Finding the biaxial strain in the (0001) plane that gives Si3N4 (P6_3/m) the wanted volume per atom

For Si3N4 (P6_3/m), we search for the biaxial strain in the (0001) plane that gives a volume per atom of 10.32 Å³ within 0.02 Å³, calculating each setting with MACE-MPA-0 in MACE 0.3.16. Keep in mind that calculations are available only at -2.4, -1.6, -0.8 and 0 %, so the answer has to be one of these settings.

Starting at 0 %, we find 10.58 Å³.

So far the result is too high. Recall that stretching a crystal usually gives it more volume. Following that, we try -0.8 % next and obtain 10.46 Å³.

A linear estimate from the last two points puts the target near -1.73 %. We take the closest setting, -1.6 %, and obtain 10.33 Å³.

This is within the tolerance, so the search stops here.